**Control of band gap in PbPS3 (single layer) by biaxial strain in its plane**

For PbPS3 (single layer), the biaxial strain in its plane is sought at which the band gap equals 1.87 eV to within 0.02 eV. Each run uses PBE in VASP 6.6.1. Calculations are available only at 0, +1, +2 and +4 %.

A first calculation at 0 % gives 2.08 eV. The value from the first run, at the end of the range, is too high. The search therefore continues on the one remaining side with +1 %, which yields 1.98 eV.

A straight line through the two latest runs meets the target at roughly +2.1 %. The next run is therefore at +2 %, the nearest available setting, giving 1.88 eV. This run is within the tolerance, and the search concludes after three runs.